The band gap of crystals of space group I2_12_12_1: looking for a target value

The target is a band gap of 2.134 eV, within 0.080 eV, among 13 crystals of space group I2_12_12_1. Calculations with HSE06 in VASP were done for one candidate at a time. Prior to the calculations reported here, each structure was relaxed with r2SCAN.

The table below gives the mean atomic mass of every candidate, which was known beforehand.

| candidate | mean atomic mass (u) |
|---|---|
| AlGaAsP | 50.7 |
| LaTiNO2 | 46.6 |
| CdSnBiSb | 140.5 |
| LaHfNO2 | 72.7 |
| TiSeS | 53.0 |
| AlGaBiAs | 95.2 |
| MgGeSbAs | 73.4 |
| MgSiAsP | 39.6 |
| Cd2SeS | 84.0 |
| SnSeS | 76.6 |
| HfSnS4 | 70.9 |
| CdSiSbAs | 84.3 |
| CaSiAsP | 43.5 |

Among crystals of space group I2_12_12_1, previous results show that the band gap is mostly smaller where the mean atomic mass is higher, so the choice was guided by the mean atomic mass.

The first candidate is HfSnS4, and its band gap comes out as 1.412 eV. The result falls short of the target, so AlGaAsP was chosen for its lower mean atomic mass (50.7 u). It gives 2.177 eV. AlGaAsP meets the target with 2.177 eV, so the search ended after two runs.